W (bcc): the share of W replaced by Mn needed for a target lattice parameter a

At which share of W replaced by Mn does the lattice parameter a of W (bcc) reach 2.92 Å, within 0.02 Å? SevenNet-0 calculations in SevenNet answer this. No setting other than 0, 25, 50, 75 and 100 % can be run.

Run one, at 50 %: 3.01 Å.

The value lies above the target. With one point the direction is unknown, so a second run follows at 75 %, giving 2.92 Å. That result meets the target of 2.92 Å within the tolerance. The search stops after two runs.